I look for the biaxial strain in the (001) plane at which the mean nearest-neighbour distance of Ca2Ge (antifluorite) comes to 3.1234 Å, within 0.0040 Å, using PBE in VASP. I could only run the calculations at 0, +1.5, +3 and +4.5 %.

The first run, at +4.5 %, gives 3.2041 Å. Because stretching a crystal usually moves its atoms apart and the current value is too high, the next setting to try is +1.5 %. It gives 3.1483 Å. A linear estimate from the last two runs puts the target near +0.2 %, so I run at 0 %, the closest available setting. It gives 3.1217 Å. That is close enough to the target of 3.1234 Å, and the search ends here.